This search looked for the share of Ga replaced by Al that brought the band gap of GaSb (zinc blende) to 1.143 eV, within 0.060 eV, using PBEsol calculations in VASP. No runs were possible at settings other than 0, 25, 50, 75 and 100 %.

A first run was made at 0 %, giving 0.000 eV.

Starting from an extreme setting gave a value that was too low. With every remaining setting on one side, 25 % was tried next, and the result was 0.281 eV.

This moved toward the target without reaching it, so the search continued in the same direction to 50 %, which gave 0.396 eV.

The last step went the right way but not far enough, so the next run was at 100 %, further on. It gave 1.134 eV.

This met the target within the tolerance. In all, four runs were made.